Using SIESTA with AM05, the search determines the pressure at which the lattice parameter a of NbSnPb2O6 (P4/mmm) equals 4.113 Å, within a tolerance of 0.006 Å. Calculations are limited to a fixed set of settings, namely 0, 5, 10 and 15 GPa.

The search begins at 10 GPa, where the calculation gives 4.027 Å.

The latest result is too low. The next setting is taken from the side indicated by the fact that pressure usually shortens the lattice parameters, so the search proceeds to 0 GPa, where the value is 4.110 Å.

This meets the target within the allowed tolerance, and the search ends with two runs in total.